### Pressure required for a target minimum direct gap of ZnO (wurtzite)

Calculations with GLLB-SC in GPAW 26.7.0 determine the pressure at which the minimum direct gap of ZnO (wurtzite) comes to 2.46 eV, within 0.01 eV. All calculations use structures relaxed earlier with PBE. The choice of setting is restricted to 0, 5, 10 and 20 GPa.

A first run at 5 GPa yields 2.31 eV. Too low. One run gives no direction, so a second is made at 10 GPa: 2.36 eV. The last two runs, joined by a straight line, reach the target at about 20.0 GPa. The run at 20 GPa, the nearest setting, yields 2.45 eV. The target 2.46 eV is met within the tolerance, which ends the search after three runs.